**Search among crystals that contain cadmium for a wanted effective hole mass**

This search went through 9 crystals that contain cadmium to find one with an effective hole mass of 0.20 mₑ, within 0.02 mₑ, with the effective hole mass obtained for each candidate in turn from PBE+D3 calculations in GPAW.

We started from the band gap of the candidates, which earlier calculations had already provided, as given below.

```
candidate,band gap (eV)
Ca2CdHgS4 (P3m1),0.99
CdHgBr4 (P-4m2),1.80
Zn2CdHgS4 (P3m1),0.79
Zn3CdTe2SeS (Cm),0.78
Zn3CdTe2Se2 (Cmm2),0.79
CdHgI4 (P-4m2),1.56
Zn3CdSe2S2 (P3m1),0.81
Cd2PbTe3 (P3m1),1.02
Be2CdHgS4 (P3m1),1.19
```

We used a trend seen in earlier results for crystals that contain cadmium: a larger band gap mostly went with a larger effective hole mass. We started with Zn3CdSe2S2, which gave 0.35 mₑ. Because the last result was too high, Zn3CdTe2SeS, with a smaller band gap of 0.78 eV, was calculated next and gave 0.21 mₑ. This crystal met the requirement, and no further candidates were checked.